PBE+D3(BJ) calculations in VASP 6.6.1, one candidate at a time, seek a mean nearest-neighbour distance of 2.686 Å (within 0.010 Å) among 15 crystals that contain zirconium.

The mean atomic mass of each candidate is already known:

```
candidate            mean atomic mass (u)
ZrSiGe2O8 (Pmm2)                     32.7
ZrTeSe (P3m1)                        99.3
Zr3Se2S4 (P-1)                       62.2
ZrVS4 (P-3m1)                        45.1
ZrWTe2S2 (P-6m2)                     99.1
ZrHfTiS6 (R3)                        56.7
Zr2Pt3Se8S2 (P-3m1)                  97.6
Zr2Se3S (P-3m1)                      75.2
ZrSnSe4 (P3m1)                       87.6
ZrSnSe4 (C2/m)                       87.6
ZrTi4Se10 (P-3m1)                    71.5
Zr2HfSe6 (R-3)                       92.8
ZrHfI8 (P2)                         128.5
ZrHfSeS5 (Pm)                        63.6
ZrHfBr7Cl (P1)                       86.4
```

The choice is guided by earlier results for crystals that contain zirconium: where the mean atomic mass is higher, the mean nearest-neighbour distance is mostly larger as well.

For ZrTeSe, the first candidate, the mean nearest-neighbour distance is 2.750 Å.

Too high. Next is Zr2HfSe6, whose mean atomic mass is lower at 92.8 u, giving 2.670 Å.

A straight line through the last two results puts the target at a mean atomic mass of about 94.1 u. Of those left, Zr2Pt3Se8S2 comes nearest (97.6 u) and gives 2.551 Å.

The result for Zr2Pt3Se8S2 moved away from the target, against the rule of thumb, so mean atomic mass is not all that counts. The search goes on. Since the value is too low, the search moves to a higher mean atomic mass: ZrWTe2S2 (99.1 u), giving 2.690 Å.

The result is within the tolerance, and this crystal is the one sought.